The isotropic strain at which GaP (zinc blende) has a shortest interatomic distance of 2.291 Å (tolerance 0.003 Å) is determined from a series of r2SCAN calculations with the unnamed plane-wave code. Calculations are available only at -3, -2.5, -2, -1.5, -1, -0.5 and 0 %.

At −1 %, the calculation yields 2.337 Å. It is known that stretching the lattice lengthens the bonds. As the value so far is too high, the search continued with −2 %. The result was 2.313 Å.

A straight line through the last two runs reaches the target at about −2.92 %. The nearest available setting is −3 %, which gives 2.290 Å. At −3 %, with 2.290 Å, the target of 2.291 Å is met after three runs.

All runs described above are listed below in the order in which they were carried out.

```
strain (%)  shortest distance (Å)
−1                          2.337
−2                          2.313
−3                          2.290
```